Problem: at which share of Si replaced by Sn does the volume per atom of SiO2 (P6_3/mmc) reach 26.7 Å³, within 0.7 Å³? Calculations with r2SCAN in VASP answer this. Runs can be done only at 0, 25, 50, 75 and 100 %.

Run one is made at 0 % and gives 16.9 Å³.

Result of the first run: too low, at an extreme setting. That leaves the settings on one side only. Next: 25 %, which gives 19.4 Å³.

By a linear estimate from the last two runs, the target lies near 98 %. The closest setting available, 100 %, gives 28.8 Å³.

From the last two runs, a linear estimate gives about 83 %. Of the settings available, 75 % is nearest: 25.2 Å³.

Conclusion: no setting meets the target. 75 % and 100 % are neighbours, and the target of 26.7 Å³ falls between their results without either coming within the tolerance. Closest is 75 % at 25.2 Å³, and linear interpolation puts the target near 85 %.

Listed below, in order of execution, are the runs described so far.

| share replaced (%) | volume per atom (Å³) |
|---|---|
| 0 | 16.9 |
| 25 | 19.4 |
| 100 | 28.8 |
| 75 | 25.2 |